Selecting from point defects in crystals that contain aluminium by maximum gap near the Fermi level

This section describes a search among 13 point defects in crystals that contain aluminium for a maximum gap near the Fermi level of 0.9 eV, within a tolerance of 0.1 eV. Each candidate was calculated in turn with LDA as implemented in GPAW. Below, the candidates are listed together with their distance to the site's neighbours from earlier calculations.

| candidate | crystal structure | defect | mean distance to neighbours (Å) |
|---|---|---|---|
| Al3AsP2 | I-4m2 | Ti-doped, cell of 30 atoms | 2.401 |
| Al2Ru | Fddd | 25% Si | 2.608 |
| Al4GaAs5 | Imm2 | 10% Ge | 2.431 |
| CsAlO2 | Fd-3m | N-doped, cell of 32 atoms | 1.821 |
| Al3Ga4As7 | Cm | Si-doped, cell of 28 atoms | 2.413 |
| AlGaIn2O6 | P-6m2 | 16.7% F | 1.953 |
| AlP | zinc blende | Se-doped, cell of 32 atoms | 2.514 |
| AlGa2InAs4 | Cm | Sn-doped, cell of 32 atoms | 2.608 |
| GaAlAs2 | Cm | 25% Si | 2.405 |
| AlInCu2O4 | P2/m | 6.25% As | 2.488 |
| Al3InN4 | Pm | 25% C | 2.031 |
| AlSb | I-4m2 | 6.25% Sn, −1.5% biaxial strain in the (001) plane | 2.816 |
| AlGa5As5P | P3m1 | 20% Te | 2.672 |

The choice is guided by earlier results for point defects in crystals that contain aluminium: those with a larger distance to the site's neighbours mostly have a smaller maximum gap near the Fermi level.

1. We started with Al2Ru with 25% Si, which gives 0.5 eV.
2. The value lies below the target. A crystal with a smaller distance to the site's neighbours is therefore next: AlInCu2O4 with 6.25% As, whose distance to the site's neighbours is 2.488 Å. It gives 0.4 eV.
3. For AlInCu2O4 with 6.25% As, the value moved away from the target instead of toward it. Clearly the distance to the site's neighbours is not the only factor, but the search goes on. Since the result is too low, we moved to a smaller distance to the site's neighbours and calculated Ti-doped Al3AsP2 (2.401 Å), obtaining 1.2 eV.
4. The linear estimate based on the last two results is a distance to the site's neighbours of about 2.434 Å. We therefore calculated Al4GaAs5 with 10% Ge, whose distance to the site's neighbours of 2.431 Å is the closest among those left, and obtained 0.9 eV.

The search is complete: this is the crystal being looked for.